Which strain along [0001] under uniaxial stress gives CrSi2 (P6_422) a density of 5.10 g/cm³? A deviation of up to 0.01 g/cm³ is accepted. The density is calculated with r2SCAN in the unnamed plane-wave code. Calculations can be done for -1.2, 0, +1.2 and +2.4 % and for no other setting.

The first run, at 0 %, gives 5.17 g/cm³. Current value: too high. Because stretching a crystal usually lowers its density, we move to +1.2 %. Result: 5.14 g/cm³.

A straight line through the last two runs reaches the target near +2.8 %. The nearest available setting is +2.4 %, which gives 5.10 g/cm³. Close enough to the target of 5.10 g/cm³. The search ends after three runs.

Below is every run so far, listed in order of execution.

```
strain (%)  density (g/cm³)
0                      5.17
1.2                    5.14
2.4                    5.10
```